This search covers 10 crystals that contain chromium. The target is a density of 8.076 g/cm³, within 0.100 g/cm³. OFR2 calculations in VASP are run for one candidate at a time. The table below lists the mean atomic mass of each candidate, which is already known.

| candidate | structure | mean atomic mass (u) |
|---|---|---|
| NbCr2 | cubic Laves | 65.63 |
| Cr2Mo2C3 | C2/m | 47.42 |
| VCrNi8 | P4/m | 57.25 |
| Ti2Cr2C3 | C2/m | 33.68 |
| Cr2Al2C3 | C2/m | 27.71 |
| Nb2Cr3Mo | R-3m | 72.96 |
| Cr2N | P-31m | 39.33 |
| Nb2CrMo3 | R-3m | 87.61 |
| CrNi4 | I4/m | 57.35 |
| V2CrFe | Heusler | 52.43 |

The choice of candidates follows a trend seen in earlier results for crystals that contain chromium. In these, a higher mean atomic mass usually comes with a higher density.

The first candidate is Cr2Al2C3. Its density comes out as 4.429 g/cm³. The target is higher than this result. A candidate with a higher mean atomic mass is therefore chosen. Nb2Cr3Mo, at 72.96 u, gives 8.444 g/cm³. The target is estimated at a mean atomic mass of about 68.81 u by a straight line through the last two points, and NbCr2, with 65.63 u, is the closest remaining choice. It gives 8.093 g/cm³. This matches the target of 8.076 g/cm³ within the tolerance. It is the crystal that was sought.